# Search among crystals of space group P2/m that contain nickel for a given mean nearest-neighbour distance

12 crystals of space group P2/m that contain nickel. Looking for a mean nearest-neighbour distance of 2.4288 Å (within 0.0100 Å). One calculation per candidate, PBEsol in VASP.

Known mean atomic mass for each candidate:

| candidate | mean atomic mass (u) |
|---|---|
| Co5Ni | 58.89 |
| Li2ZrNiS4 | 36.50 |
| FeNiPt2 | 126.17 |
| CoNiPt2 | 126.95 |
| Co2NiCuO4 | 38.01 |
| CoNi2Pt3 | 126.93 |
| CoNi3Sn4 | 88.73 |
| CoNiPd2 | 82.62 |
| In2NiAg | 99.05 |
| In2NiAu | 121.33 |
| In2NiCu | 87.97 |
| CoNi2Pt | 92.85 |

Earlier results on crystals of space group P2/m that contain nickel: mean atomic mass and mean nearest-neighbour distance mostly rise together. A higher mean atomic mass usually means a larger mean nearest-neighbour distance. This guides which candidate to try.

Li2ZrNiS4 first. Result: 2.3740 Å. Too low a result points to a higher mean atomic mass, and Co2NiCuO4, at 38.01 u, is calculated next, yielding 1.8357 Å. Co2NiCuO4 does not follow the rule. Other factors besides mean atomic mass matter. Going on. Under target, so higher mean atomic mass next. Candidate In2NiAu, mean atomic mass 121.33 u. Result: 2.6574 Å. From the last two results, a straight line points to a mean atomic mass of about 98.15 u. Ran In2NiAg (99.05 u): 2.6561 Å. Over target, so lower mean atomic mass next. Candidate Co5Ni, mean atomic mass 58.89 u. Result: 2.4353 Å. This is the one. We stop here.